So we have 13 crystals of four elements to pick from. Target band gap: 3.99 eV, tolerance 0.20 eV. Calculations are PBEsol in SIESTA 5.4.2, one crystal at a time. One thing to know: the crystal structures came from an earlier relaxation with r2SCAN. Here's the mean atomic mass of each candidate. That part is known already.

| candidate | structure | mean atomic mass (u) |
|---|---|---|
| Mg2GaAgSe4 | Pmn2_1 | 67.76 |
| SrCaNb2O6 | Fm-3m | 40.95 |
| Al2In2AsN3 | P3m1 | 50.07 |
| Mg4TiSiO8 | P3m1 | 21.51 |
| BaMgC2O6 | R-3m | 28.17 |
| TaNbSb2O10 | Pm | 48.38 |
| TiTa2NbO8 | Immm | 52.56 |
| Ca12Si3SnO4 | Im-3m | 37.39 |
| CdCu2SiS4 | I-42m | 49.48 |
| LaYGa2O6 | R32 | 46.33 |
| NaLaZr2O6 | Imm2 | 44.03 |
| Li14P2N6O3 | P-3 | 11.65 |
| HfTaNbN3 | I4mm | 82.39 |

For crystals of four elements, a higher mean atomic mass mostly goes with a smaller band gap. That is what earlier results show. So it guides our choice.

Let's begin with NaLaZr2O6. We get 3.60 eV. The value is too low, so we move to a lower mean atomic mass. We take SrCaNb2O6 (40.95 u) and get 0.00 eV. That's the wrong way for SrCaNb2O6, even though the rule of thumb said otherwise. So the mean atomic mass isn't everything. The search goes on. To bring the value up, Li14P2N6O3 is chosen for its lower mean atomic mass (11.65 u). Result: 3.83 eV. That matches 3.99 eV. This is the one. It took three runs.